Our goal is a density of 7.55 g/cm³ for MoTeSe (R3m), within 0.01 g/cm³, and the setting we can change is the biaxial strain in the (0001) plane. We find it by running LDA calculations in Quantum ESPRESSO 7.5. To answer this, we work with a short list of settings: -1, 0, +1 and +2 %. No other settings can be used for the runs.

To start, we run the calculation at 0 %. It gives 7.73 g/cm³.
At this point the result is too high. Here a basic fact helps us: stretching a crystal usually lowers its density. Following it, we choose +1 % for the next run and obtain 7.64 g/cm³.
If we draw a straight line through the last two results, it meets the target at roughly +2.0 %. We take the closest available setting, +2 %, and get 7.55 g/cm³.
This is close enough to the target of 7.55 g/cm³, so the search ends after three runs.

For reference, here are all the runs from this example, listed in the order they were made.

| strain (%) | density (g/cm³) |
|---|---|
| 0 | 7.73 |
| 1 | 7.64 |
| 2 | 7.55 |